The search determines the biaxial strain in the (0001) plane at which the mean nearest-neighbour distance of Mo2TeSe3 (P3m1) reaches 2.550 Å to within 0.001 Å, using LDA calculations in Quantum ESPRESSO. Values exist only at -1.5, -0.75, 0, +0.75 and +1.5 %, with no intermediate settings.

Initially, at -1.5 %, the value is 2.531 Å. The result is too low, and because stretching a crystal usually moves its atoms apart, the correction points toward 0 %. The run there gives 2.540 Å. A straight line through the last two runs reaches the target at about +1.67 %, and the nearest available setting, +1.5 %, gives 2.550 Å. This is within the tolerance of the target, and the search ends.

All runs are summarized below in the order in which they were carried out.

| strain (%) | mean nearest-neighbour distance (Å) |
|---|---|
| -1.5 | 2.531 |
| 0 | 2.540 |
| 1.5 | 2.550 |